Which strain along [110] under uniaxial stress gives TaNbC2 (P4/mmm) the density I wanted

I searched for the strain along [110] under uniaxial stress at which the density of TaNbC2 (P4/mmm) comes to 10.92 g/cm³, with a tolerance of 0.01 g/cm³, running TPSS in VASP. The only settings I can do runs at are -0.75, 0, +0.75 and +1.5 %.

My first run was at 0 %, which gives 11.02 g/cm³.

At this point the value is too high. Since stretching a crystal usually lowers its density, I moved to +1.5 %, which gave 10.91 g/cm³.

That meets the target within the tolerance, after two runs.

I'd expect exactly 10.92 g/cm³ at around +1.364 %, interpolating between the runs.